Calculations with PET-MAD-S 1.6 in UPET 0.3.1 seek the pressure at which the maximum zone-centre phonon frequency without LO shift of LuInCu2 (Heusler) equals 205.0 cm⁻¹, within 2.0 cm⁻¹. The possible settings are 0, 5, 10 and 15 GPa. Values between them were not calculated.

The search starts at 0 GPa. This gives 164.0 cm⁻¹. A result that is too low at an extreme setting leaves settings on one side only. The search therefore continued with 5 GPa. This run gave 179.1 cm⁻¹. A linear estimate from the last two runs puts the target near 13.6 GPa. The closest setting is 15 GPa, which gives 203.9 cm⁻¹. This is within the tolerance, and the search ended.